Matching a target degree of spin polarisation near the Fermi level among crystals of four elements

Using SCAN in VASP 6.6.1, we calculate the degree of spin polarisation near the Fermi level of 14 crystals of four elements one after another until one reaches 18 % within 3 %. We use crystal structures that were previously relaxed with PBE. Each candidate's mean atomic mass, known in advance, appears in the table below.

| candidate | structure | mean atomic mass (u) |
|---|---|---|
| BaSrRu2O6 | Imm2 | 52 |
| MnCoNiPt | P4mm | 92 |
| Ba2NbRuO6 | Fm-3m | 56 |
| Nb2VCN2 | P-3m1 | 46 |
| Ca2NbRuO6 | I4/m | 37 |
| ZrHfCr2N4 | Cmmm | 54 |
| Ti2BiSbO6 | Cm | 52 |
| Ba2TiTaO6 | P4/mmm | 60 |
| V3GeS4O | P-6m2 | 41 |
| Mn2FeCuSb2 | R3m | 79 |
| ZnCoNiSn | P4mm | 75 |
| FeAgTeO | R3m | 77 |
| Zr2HfCrN4 | R3m | 59 |
| Mn2CoCuSb2 | R3m | 79 |

The choice follows a trend from earlier results for crystals of four elements: those with a higher mean atomic mass mostly show a lower degree of spin polarisation near the Fermi level.

1. The search begins with V3GeS4O, which yields 71 %.
2. Being above the target, this points to a crystal with a higher mean atomic mass, and ZnCoNiSn, at 75 u, yields 18 %.

With this result, the search finds the crystal that matches the target of 18 %.